Which of 11 crystals that contain mercury has a formation energy of -0.47 eV/atom, within 0.05 eV/atom? Candidates are calculated one by one, using MACE-MPA-0+D3(BJ) in MACE 0.3.16.

Earlier calculations give the following values of volume per atom for the candidates.

| candidate | structure | volume per atom (Å³) |
|---|---|---|
| Cd5HgS6 | Pm | 25.45 |
| Hg2SiO4 | Fddd | 14.59 |
| MgZn3Hg2O6 | C2 | 13.82 |
| HgSbS3 | P-1 | 25.19 |
| ZnHgSe2 | P6_3mc | 25.97 |
| ZnHg4Te5 | Imm2 | 33.85 |
| ZnHgO2 | P3m1 | 14.70 |
| Hg2GeSnAs4 | I-4 | 26.97 |
| Zn5Hg3O8 | Pm | 14.07 |
| BeCd2HgTe4 | Pmm2 | 31.51 |
| MgCd2HgTe4 | Cm | 34.72 |

Among crystals that contain mercury, a larger volume per atom has generally gone with a higher formation energy in earlier results, and the search is steered accordingly.

The first calculation, for Cd5HgS6, yields -0.60 eV/atom. The value falls short of the target. We therefore moved to Hg2GeSnAs4, whose volume per atom is larger at 26.97 Å³, and obtained 0.07 eV/atom. The straight line through the two latest results meets the target at a volume per atom of about 25.74 Å³. Among the remaining crystals ZnHgSe2, with 25.97 Å³, is closest, and its result is -0.41 eV/atom. Search closed after three runs. On the results to date and the rule used to guide the search, the required crystal should have a volume per atom between 25.45 Å³ and 25.97 Å³. None of the candidates not yet tried falls within that range. The nearest result was that of ZnHgSe2, at -0.41 eV/atom.